The search covers 12 crystals of space group C2/m. Target: a transverse speed of sound of 2.07 km/s, within 0.10 km/s. Each candidate is calculated in turn, with PET-OMat-S in UPET 0.3.1.

Each candidate's mean atomic mass is listed below. No calculation is needed for it.

```
candidate	mean atomic mass (u)
Li2VMn3O8	25.54
In2WMoAs2	109.88
ZnCd2C3N6	34.19
SrCaZn4P4	51.31
CoCu4	62.62
Sc5Al3N8	26.11
AlIn2Cu3O6	45.27
Ti2Ta3C5	69.86
Na2LiBi3S6	72.68
Nb5C2N3	53.06
ScAl2Ga2N5	30.84
TaNb2W3	153.05
```

Earlier results cover crystals of space group C2/m. In these, the transverse speed of sound is mostly lower where the mean atomic mass is higher. The search uses this as a guide. The first candidate is AlIn2Cu3O6. Its transverse speed of sound comes out at 3.03 km/s. The result is too high. Next is Na2LiBi3S6, with a higher mean atomic mass (72.68 u). It gives 2.11 km/s. This crystal meets the target of 2.07 km/s. The search stops.